This section searches 13 crystals of space group Pmmm for a crystal with a transverse speed of sound of 3.68 km/s, to within 0.09 km/s. Each candidate in turn is calculated in UPET 0.3.1 with PET-MAD-S 1.6. The table below lists the mean atomic mass of each candidate, which is already known.

| candidate | mean atomic mass (u) |
|---|---|
| TiTaW6 | 166.5 |
| Pb4SeS3 | 125.5 |
| Nb3AgPtW3 | 141.6 |
| TiMoSi2 | 50.0 |
| CsPbIF2 | 101.0 |
| Zr2CN | 52.1 |
| LiY2Zn8In | 68.6 |
| Ti2AlGa | 48.1 |
| CdHg2SnTe4 | 142.8 |
| ZrTa3C4 | 85.3 |
| TiVSi2 | 38.7 |
| TiNbSi2 | 49.2 |
| TiTaSi2 | 71.2 |

Within crystals of space group Pmmm, earlier results show the transverse speed of sound mostly falling as the mean atomic mass rises, so that a higher mean atomic mass points to a lower transverse speed of sound. This guides the selection.

The first candidate is LiY2Zn8In, whose transverse speed of sound comes out at 2.35 km/s.

This is too low, so a crystal with a lower mean atomic mass comes next: TiVSi2, with 38.7 u. It gives 3.84 km/s.

According to a straight line through the two most recent results, the target corresponds to a mean atomic mass of about 41.9 u. Of the crystals not yet calculated, Ti2AlGa, with 48.1 u, lies nearest, and it gives 3.67 km/s.

Since this falls within the tolerance, the search is complete and this crystal is the answer.